Among 14 crystals of three elements, we seek one with a density of 5.432 g/cm³ ± 0.100 g/cm³, computing candidates in turn with PBE+U using SIESTA 5.4.2.

Each candidate's mean atomic mass is available beforehand:

| candidate | structure | mean atomic mass (u) |
|---|---|---|
| V2Mn2O7 | C2/m | 29.4 |
| WMoO6 | P2_1 | 47.0 |
| NbCrF6 | I4/mmm | 32.4 |
| SiCO4 | I-4 | 17.3 |
| CaTiO3 | Imma | 27.2 |
| Rb3MnF6 | I4/mmm | 42.5 |
| LiFeF4 | I4_1/amd | 23.1 |
| K2NiO2 | I4/mmm | 33.8 |
| CuSeO4 | Cmcm | 34.4 |
| ZrGeO3 | Amm2 | 42.4 |
| CsCdF3 | cubic perovskite | 60.5 |
| CaTiO3 | cubic perovskite | 27.2 |
| Li8TiO6 | R-3 | 13.3 |
| CdSeO4 | Cmcm | 42.6 |

For crystals of three elements, earlier results link a higher mean atomic mass mostly to a higher density. This guides the selection. The calculation begins with CaTiO3 (cubic perovskite) and yields 3.780 g/cm³. This is too low, so a crystal with a higher mean atomic mass follows: CdSeO4 (42.6 u), giving 4.834 g/cm³. From a straight line through the last two points, the target lies at a mean atomic mass near 51.3 u. We calculate WMoO6 (47.0 u) and obtain 5.402 g/cm³. This crystal is the one sought, and the search ends.